Target: a mean nearest-neighbour distance of 2.2697 Å for BaSrZr2O6 (P4/mmm), within 0.0010 Å. The biaxial strain in the (001) plane is varied. Runs use r2SCAN in VASP. Runs are available only at 0, +1, +2 and +3 %.

Run 1 at +1 % gives 2.2615 Å.

So far the value is too low. The search moves to +2 % because stretching a crystal usually moves its atoms apart. Result: 2.2695 Å.

This meets the target of 2.2697 Å. No further runs.